At which share of Ge replaced by C does the volume per atom of Si4Ge3Sn (Pm) reach 13.4 Å³, within 0.5 Å³? PBEsol calculations in SIESTA are used to find out. Runs are available only at 0, 33.3, 66.7 and 100 %.

Run 1 at 33.3 %: 19.6 Å³. Since the result lies above the target and the direction of change is not yet known, a second run follows at 100 %: 13.6 Å³. The search is complete after two runs, since this value is within the tolerance.